# Selecting among crystals that contain zinc by shear modulus

The search covers 8 crystals that contain zinc for a shear modulus of 65 GPa ± 2 GPa. Each candidate is calculated separately with PET-OMAD-S in UPET.

The table lists the volume per atom of every candidate, taken from earlier calculations.

| candidate | structure | volume per atom (Å³) |
|---|---|---|
| ZnPtGe2 | P-3m1 | 17.643 |
| Sr3CaZn2W2O12 | P1 | 12.211 |
| ZnNiCu2 | P4/mmm | 11.402 |
| Zn2Si2AsP3 | C2 | 19.323 |
| Zn2HgS3 | P3m1 | 21.095 |
| MgZnSe2 | P6_3mc | 24.242 |
| Zn2Cd2HgSe3S2 | Cm | 24.322 |
| ScZnAlPd | F-43m | 15.676 |

The choice is guided by earlier results for crystals that contain zinc: where the volume per atom is larger, the shear modulus is mostly lower. Starting with Sr3CaZn2W2O12, the calculated shear modulus is 57 GPa. The value is too low. ZnNiCu2, whose volume per atom is smaller at 11.402 Å³, gives 65 GPa. This is close enough to 65 GPa. The crystal sought has been found after two runs.